At which share of Cs replaced by Rb does CsO (Immm) have a lattice parameter c of 7.241 Å? We accept a deviation of 0.020 Å. The calculations use PBEsol in VASP 6.6.1. Pick the setting from this list: 0, 16.7, 50, 83.3 and 100 %. Other values cannot be run.

The first run is at 16.7 %. It gives 7.381 Å. The value is too high. We do not yet know the direction. A second run at 0 % gives 7.446 Å. We draw a straight line through the last two results. It meets the target at about 53 %. We run at 50 %, the closest setting we have, and get 7.236 Å. The result is within the tolerance. The search is done.

The table below lists all runs in the order in which they were made.

| share replaced (%) | c (Å) |
|---|---|
| 16.7 | 7.381 |
| 0 | 7.446 |
| 50 | 7.236 |